The task is to find which of 8 crystals with the cubic perovskite structure has a transverse speed of sound of 2.778 km/s, within 0.050 km/s. The transverse speed of sound is calculated with SevenNet-0 in SevenNet, one candidate at a time. We begin from the volume per atom of the candidates, available from earlier calculations and listed below.

| candidate | volume per atom (Å³) |
|---|---|
| CsCdI3 | 44.090 |
| CsCdCl3 | 30.478 |
| BaRuO3 | 13.454 |
| SrZrO3 | 14.793 |
| CsCdBr3 | 35.438 |
| CsCdF3 | 19.063 |
| CsGaCl3 | 28.444 |
| ScInO3 | 13.576 |

Earlier results for crystals with the cubic perovskite structure show that those with a larger volume per atom mostly have a lower transverse speed of sound. This guides the choice of the next candidate.

We begin with ScInO3 and obtain 2.163 km/s. To bring the value up, we move to a smaller volume per atom and take BaRuO3, at 13.454 Å³. The calculation gives 2.743 km/s. The result meets the target of 2.778 km/s within the tolerance, and this crystal is the one sought.